**Selecting among crystals of space group P3m1 that contain selenium by density**

There are 12 crystals of space group P3m1 that contain selenium to choose from. The aim is a density of 3.79 g/cm³, within 0.10 g/cm³. Candidates are calculated one after the other with r2SCAN in VASP.

The following table gives one known value per candidate, the mean atomic mass.

| candidate | mean atomic mass (u) |
|---|---|
| Hg2SeS | 128 |
| ZnCdTeSe | 96 |
| Cd3TeSe2 | 104 |
| Cd6Se5S | 92 |
| MgCd2Se3 | 81 |
| Cd4Hg2SeS5 | 91 |
| ZnPb2Te2Se | 136 |
| Mg3SeS2 | 36 |
| CdPbSe2 | 119 |
| ZnCdSe2 | 84 |
| Cd5HgSe3S3 | 91 |
| Mg3ZnSe4 | 57 |

Earlier results for crystals of space group P3m1 that contain selenium show a pattern. Those with a higher mean atomic mass mostly have a higher density. This guides our choice among them.

The first crystal tried is CdPbSe2. The result is 5.88 g/cm³. This is above the target. A lower mean atomic mass should help. MgCd2Se3 has a mean atomic mass of 81 u, and its result is 4.81 g/cm³. By a straight line through the last two results, the target lies near a mean atomic mass of 45 u. We take Mg3SeS2, whose mean atomic mass of 36 u is closest among those left. It gives 2.52 g/cm³. Drawing a straight line through the two latest results gives a mean atomic mass of about 61 u. The nearest candidate left is Mg3ZnSe4, with a mean atomic mass of 57 u. Its result is 3.72 g/cm³. This crystal meets the target within the tolerance. No further candidates are needed.